The biaxial strain in the (001) plane required for AlAs (zinc blende) to have a band gap of 1.17 eV, within a tolerance of 0.01 eV, is found through a series of PBEsol calculations in VASP. Runs can be carried out at -3, -2, -1 and 0 %, and at no other setting.

At 0 %, the initial run gives 1.34 eV.

The value from the first run, made at the end of the available range, is too high. The search accordingly moves to the settings that remain on one side, beginning with -2 %, which gives 1.17 eV.

With the result inside the tolerance, the search is complete after two runs.